The volume per atom of CeFeCoGe2 (I-4m2) is to be brought to 15.648 Å³, with a tolerance of 0.030 Å³, by varying the biaxial strain in the (001) plane. All values are obtained from PBEsol calculations in GPAW. It is assumed that runs are possible at -1, 0, +1 and +2 % and at no other settings.

First, the calculation is carried out at +1 %. The result is 15.991 Å³. It is known that stretching a crystal usually gives it more volume. With the current value too high, the setting is therefore moved to 0 %, and 15.814 Å³ is obtained. If the last two points are joined by a straight line, the target is met at roughly -0.9 %. At -1 %, the nearest setting that can be used, the result is 15.648 Å³. Since this lies within the tolerance, no further run is needed.